Selecting from crystals of space group Fd-3m by maximum zone-centre phonon frequency without LO shift

The task is to find a crystal with a maximum zone-centre phonon frequency without LO shift of 751.1 cm⁻¹, within 30.0 cm⁻¹, among 14 crystals of space group Fd-3m. The maximum zone-centre phonon frequency without LO shift of each candidate is computed separately with PBEsol in the unnamed code. Earlier calculations give the following values of volume per atom for the candidates.

```
candidate  volume per atom (Å³)
PbS2                     25.670
SiO2                     17.090
SnS2                     23.153
ZrS2                     22.738
MgAl                     19.046
Sn2As2O7                 12.163
LiAl                     15.775
Ga3Te4                   28.146
V2C                      10.729
Sn2Sb2O7                 13.215
Sc2Zr2O7                 11.872
TiO2                     24.114
HfS2                     22.182
AlIn                     21.573
```

For crystals of space group Fd-3m, earlier results indicate that the maximum zone-centre phonon frequency without LO shift is mostly lower where the volume per atom is larger. The choice of candidates follows this trend.

We begin with LiAl and obtain 368.6 cm⁻¹. This is too low, so a crystal with a smaller volume per atom is tried next: V2C, whose volume per atom is 10.729 Å³. It gives 759.4 cm⁻¹. This is the required crystal. The search took two runs.